The target is a lattice parameter a of 3.1284 Å for Si4SnC5 (I-4m2), with a tolerance of 0.0030 Å. The pressure is varied between runs, each calculated with PBEsol in GPAW. At settings other than 0, 5, 10 and 15 GPa, no runs could be done.

A first run is made at 0 GPa. It gives 3.1736 Å.

It is known that pressure usually shortens the lattice parameters. With the current value too high, the search therefore moves to 5 GPa, where the result is 3.1490 Å.

A straight line through the last two runs reaches the target at about 9.2 GPa. The nearest available setting is 10 GPa, which gives 3.1268 Å.

This lies within the tolerance, and the search ends after three runs.